Which of 13 crystals that contain magnesium reaches a minimum direct gap of 4.64 eV within 0.10 eV? I address this with PBEsol calculations in VASP, one candidate after another. For each candidate, earlier calculations provide the formation energy, which I list below.

\begin{tabular}{lrr}
\hline
candidate & structure & formation energy (eV/atom) \\
\hline
Mg3Sn2O7 & Cmc2\_1 & -2.25 \\
MgCdGePbO6 & R3 & -1.59 \\
MgZn3Te2Se2 & P3m1 & -0.59 \\
MgScS2I & I-4m2 & -1.39 \\
MgScSe2I & P2/m & -1.13 \\
LaMg2SbO6 & R-3 & -2.51 \\
MgZn3O4 & R3m & -1.78 \\
MgHgS2 & P3m1 & -0.79 \\
Mg3Zn2S5 & I4/mmm & -1.10 \\
CaMg2ZnCd2O6 & Cm & -1.95 \\
MgHfO3 & R32 & -3.27 \\
MgAg2SiTe4 & I-4 & -0.22 \\
Mg3Zn3Cd2Se8 & Cmm2 & -0.83 \\
\hline
\end{tabular}

Among crystals that contain magnesium, a higher formation energy has mostly gone with a smaller minimum direct gap in earlier results, and I rely on this to choose among the candidates. Mg3Zn2S5 is calculated first and gives 1.29 eV. The result falls short of the target. I therefore choose MgHfO3, whose formation energy is lower at -3.27 eV/atom, and obtain 4.70 eV. I therefore take this crystal as the one I was looking for, since its result meets the target within the tolerance. In total I made two runs.